**Matching a target Young's modulus in Al5InSb6 (Pm) by varying the share of Sb replaced by As**

The target is a Young's modulus of 81.06 GPa for Al5InSb6 (Pm), to within 1.00 GPa. Runs with PET-MAD-S 1.6 in UPET 0.3.1 at different values of the share of Sb replaced by As are used to locate it. The calculations are restricted to the following settings: 16.7, 66.7, 83.3 and 100 %.

Starting at 83.3 %, we obtain 86.90 GPa. The first value is too high. A run at 100 % is needed to establish the direction, and it gives 92.84 GPa. A straight line through the last two runs reaches the target at about 67 %. The nearest available setting is 66.7 %, which gives 81.16 GPa. The run at 66.7 % gives 81.16 GPa, which meets the target of 81.06 GPa. In total, three runs were needed.

All runs discussed so far are summarized in the following table, listed in the sequence in which they were carried out.

| share replaced (%) | Young's modulus (GPa) |
|---|---|
| 83.3 | 86.90 |
| 100 | 92.84 |
| 66.7 | 81.16 |